### What biaxial strain in the (001) plane gives Cd4HgS5 (Imm2) the wanted band gap

For Cd4HgS5 (Imm2) I look for the biaxial strain in the (001) plane that brings the band gap to 0.622 eV, give or take 0.006 eV, using PBEsol in GPAW. Runs are possible at 0, +1, +2 and +3 % only, so I have to work with those points.

First run at 0 %: 0.645 eV.

With the first run at an end of the range and its value too high, only settings on one side remain. I tried +2 % and got 0.566 eV.

The linear estimate from the last two runs is about +0.6 %. Nearest setting available: +1 %. Result: 0.619 eV.

That is within the tolerance, so I stop here after three runs.